## Crystals that contain bismuth: selection by formation energy

Calculations with PBEsol in the unnamed code are made for one candidate at a time to find which of 10 crystals that contain bismuth has a formation energy of -2.65 eV/atom to within 0.09 eV/atom. The candidates and their volumes per atom, as obtained in earlier calculations, are listed here.

| candidate | volume per atom (Å³) |
|---|---|
| LuBiO4 (C2/c) | 12.619 |
| CaCdBiF (P4/nmm) | 22.145 |
| Cd4Bi2O (I4/mmm) | 23.116 |
| LaGa2BiO6 (I-42m) | 11.557 |
| In2BiSb (R3m) | 36.242 |
| LuAl2BiO6 (P4/mmm) | 10.168 |
| NaScBi2Sb2 (Pm) | 26.677 |
| AuPdSn6Bi2 (C2) | 25.248 |
| YSc3Pt4Bi4 (P-43m) | 22.887 |
| InBi2N3 (P-3m1) | 15.200 |

The choice of candidates follows a trend seen earlier for crystals that contain bismuth. Where the volume per atom is larger, the formation energy is mostly higher as well.

The first candidate is Cd4Bi2O. Its formation energy comes out as -0.13 eV/atom. Since the result is above target, LuAl2BiO6 is chosen for its smaller volume per atom of 10.168 Å³. It gives -2.63 eV/atom. LuAl2BiO6 meets the target with -2.63 eV/atom, after two runs.